Among 13 films with (100) faces, one with an electron affinity of 3.82 eV, within 0.10 eV, is sought. Calculations use r2SCAN in VASP, for one candidate at a time. These calculations start from structures relaxed beforehand with PBEsol. Earlier calculations give the band gap of each candidate. The table lists these values.

| candidate | crystal structure | film | band gap (eV) |
|---|---|---|---|
| Sr2Zn2AsPF2(100) | – | 8 Å, P at the surface | 1.55 |
| CdCu2GeSe4(100) | I-42m | 14.3 Å | 0.87 |
| AlB2PN2(100) | Imm2 | 5.3 Å | 0.58 |
| ScAlAsP(100) | Pmn2_1 | 6.1 Å | 1.10 |
| La2Si3N4O3(100) | P-42_1m | 3.9 Å | 3.17 |
| In2BSb3(100) | Imm2 | 8.4 Å | 0.36 |
| KLaTiO4(100) | P4/nmm | 5.7 Å | 2.71 |
| Al2O3(100) | C2/m | 22.9 Å | 5.16 |
| SiGeSn(100) | C2/m | 18.6 Å, H-capped | 0.51 |
| YScInN3(100) | C2/m | 14.7 Å | 0.87 |
| Cu2GeTe3(100) | Imm2 | 4.3 Å | 0.57 |
| ZrSiO4(100) | I-4m2 | 9.3 Å | 3.25 |
| Sc3Al2N5(100) | C2/m | 13.2 Å | 1.23 |

Earlier results for films with (100) faces show that those with a larger band gap mostly have a smaller electron affinity. This guides the choice of candidate.

First comes In2BSb3(100). Its result is 4.28 eV.

This lies above the target. We therefore try CdCu2GeSe4(100), whose band gap is larger, at 0.87 eV. Its result is 4.95 eV.

For CdCu2GeSe4(100), the value moved away from the target, contrary to the rule of thumb. The band gap alone does not decide the result. We continue. Since the result is too high, KLaTiO4(100) comes next. Its band gap of 2.71 eV is larger. The calculation gives 1.74 eV.

A straight line through the last two results puts the target at a band gap of about 1.52 eV. Of the crystals left, Sr2Zn2AsPF2(100) comes nearest, with 1.55 eV. It gives 2.20 eV.

This is too low. So a crystal with a smaller band gap is next: ScAlAsP(100), with a band gap of 1.10 eV. It gives 3.77 eV.

The crystal matches the target within the tolerance. The search ends.